## Finding the strain along [001] under uniaxial stress that gives SiBr4 (P2_1/c) the wanted effective hole mass

At which strain along [001] under uniaxial stress does the effective hole mass of SiBr4 (P2_1/c) reach 2.602 mₑ, within 0.010 mₑ? I ran r2SCAN+rVV10 calculations in VASP to find out. The geometries used here were relaxed with r2SCAN+D3(BJ) first. The settings we could run are -0.75, 0, +0.75 and +1.5 %. Nothing in between was computed.

The first calculation, at 0 %, gives 2.499 mₑ. The value is below the target, but one run says nothing about the slope. A second run at +1.5 % gives 2.312 mₑ. A linear estimate gives about −0.83 %. The closest available setting is −0.75 %, with 2.604 mₑ. Good enough. The search ends here, after three runs in total.